At what share of Sn replaced by Si does Ti4PdPt3Sn4 (P-43m) have a formation energy of −0.8182 eV/atom, within 0.0050 eV/atom? This is determined by calculation, using PET-OMAD-S in UPET 0.3.1. Only the settings 0, 25, 50, 75 and 100 % are available for calculation.

The initial run was made at 100 % and gave −0.9074 eV/atom. Starting from an extreme setting produced a value that is too low, so every remaining candidate lies on the opposite side. Running 50 % next yields −0.8343 eV/atom.

That was in the right direction but short of the target. Going further, to 0 %, gives −0.7986 eV/atom. The last two runs, joined by a straight line, point to about 27 %. The run at 25 %, the nearest available, gives −0.8151 eV/atom. This is within tolerance of the target, so the search ends after four runs.